Question: which of the 10 crystals that contain arsenic has a volume per atom of 24.88 Å³, within 0.20 Å³? I calculate the volume per atom with PBE+D4 in CP2K 2026.2, one candidate at a time.

The mean atomic mass of each candidate, known before the search:

<table>
<tr><th>candidate</th><th>mean atomic mass (u)</th></tr>
<tr><td>In4SbAsP2 (R3m)</td><td>89.74</td></tr>
<tr><td>SrCd2As2 (P-3m1)</td><td>92.46</td></tr>
<tr><td>AlGa7As7P (Cm)</td><td>66.90</td></tr>
<tr><td>Al2GaInAsP3 (Pmm2)</td><td>50.79</td></tr>
<tr><td>Al3BSb2As2 (Amm2)</td><td>60.64</td></tr>
<tr><td>As2Te2S (R3m)</td><td>87.42</td></tr>
<tr><td>CaAlAgAs2 (Pmmm)</td><td>64.95</td></tr>
<tr><td>AlGa3As2P2 (Cm)</td><td>55.99</td></tr>
<tr><td>In2AsP (P3m1)</td><td>83.88</td></tr>
<tr><td>AlGa2InAs4 (P-4m2)</td><td>72.62</td></tr>
</table>

Earlier results for crystals that contain arsenic show that those with a higher mean atomic mass mostly have a larger volume per atom. I use this to choose the next candidate.

1. I start with In2AsP: 27.25 Å³.
2. The result is too high. Next is AlGa7As7P, with a mean atomic mass of 66.90 u, which is lower. It gives 22.60 Å³.
3. Drawing a straight line through the last two points, I expect the target near a mean atomic mass of 75.23 u. I take AlGa2InAs4 (72.62 u) and get 24.28 Å³.

Stopping the search. The rule I followed, together with the results so far, points to a mean atomic mass between 72.62 u and 83.88 u for the crystal I am after. I have no untried candidate in that window. Of everything I computed, AlGa2InAs4 came closest, at 24.28 Å³.